The question is which of 12 crystals that contain tantalum has a formation energy of −2.5821 eV/atom, within 0.1000 eV/atom. I calculate the formation energy with r2SCAN in VASP, one candidate at a time. Earlier calculations give the mean nearest-neighbour distance for each candidate, as follows.

```
candidate    structure  mean nearest-neighbour distance (Å)
TiTa2W2C5         Imm2                                2.186
Zr2TaAlW4       P4/mmm                                2.810
Ta3Si5C8           P-4                                1.931
HfTaNbC3          Imm2                                2.249
HfTaSi          P4/nmm                                2.716
ScTaPb2O6         Amm2                                2.044
TaNbO5            I4mm                                1.905
TaNb5Al4Mo6         C2                                2.597
TaNbW2           F-43m                                2.794
Ta2NbCr3N6        P31m                                1.937
Ti4Ta3VC8         C2/m                                2.168
Ta3NbAl12        Im-3m                                2.804
```

My choice follows a trend from earlier results for crystals that contain tantalum: a larger mean nearest-neighbour distance mostly means a higher formation energy.

The first candidate is TaNbO5, with a formation energy of −2.8610 eV/atom.

Below the target, so next comes ScTaPb2O6, whose mean nearest-neighbour distance is larger at 2.044 Å. It gives −2.6115 eV/atom.

That matches the target of −2.5821 eV/atom, and the search ends after two runs.